We have 10 tin-doped crystals. We want one whose substitution energy is 7.1 eV, give or take 0.3 eV. Candidates are calculated one by one with PBE in VASP 6.6.1. From earlier calculations we have the distance to the site's neighbours of all candidates. The table lists them.

| candidate | crystal structure | defect | mean distance to neighbours (Å) |
|---|---|---|---|
| Rb2Sc2Bi2S | I4/mmm | Sn-doped, cell of 35 atoms | 3.0748 |
| AlGaPN | Pmm2 | Sn-doped, cell of 32 atoms | 2.3341 |
| Cu3AsSe4 | I-42m | Sn-doped, cell of 32 atoms | 2.6052 |
| Al3Ru2 | I4/mmm | Sn-doped, cell of 25 atoms | 2.8656 |
| HfTi3N4 | R-3m | Sn-doped, cell of 32 atoms | 2.1905 |
| GaInBAs3 | P3m1 | Sn-doped, cell of 24 atoms | 2.4912 |
| GaP | R3m | Sn-doped, +1.6% biaxial strain in the (111) plane, cell of 32 atoms | 2.5779 |
| MgZnO2 | P-4m2 | Sn-doped, cell of 32 atoms | 2.2370 |
| ZrHf2TiN4 | P2/m | Sn-doped, cell of 32 atoms | 2.3546 |
| MgZnAl4O8 | Cm | Sn-doped, cell of 28 atoms | 2.2312 |

For tin-doped crystals, earlier results link distance to the site's neighbours and substitution energy. Where the distance to the site's neighbours is larger, the substitution energy is mostly lower. That steers the search.

Start with Sn-doped ZrHf2TiN4. The calculated substitution energy is 6.3 eV. The value falls short. We choose Sn-doped MgZnAl4O8 next, since its distance to the site's neighbours, 2.2312 Å, is smaller. It gives 4.6 eV. Against the rule of thumb, Sn-doped MgZnAl4O8 takes us further from the target. The distance to the site's neighbours is clearly not the only factor. We keep going. A smaller distance to the site's neighbours should bring the value up. So we try Sn-doped HfTi3N4, at 2.1905 Å. The result is 6.9 eV. That is the crystal we wanted. It took three runs.